Ga5InN6 (Cm): share of Ga replaced by Al required for a given volume per atom

This search determined the share of Ga replaced by Al at which the volume per atom of Ga5InN6 (Cm) equalled 11.43 Å³ within 0.05 Å³, using PBE in VASP. Calculations could be carried out only at 0, 40, 60, 80 and 100 %.

The search began at 40 %, where the calculation gave 12.03 Å³. With the result too high and no direction yet known, the next run was placed at 80 %. It gave 11.64 Å³. The change was in the right direction but too small. A run further along, at 100 %, gave 11.45 Å³. The result lay within the tolerance around the target of 11.43 Å³, so no further run was made.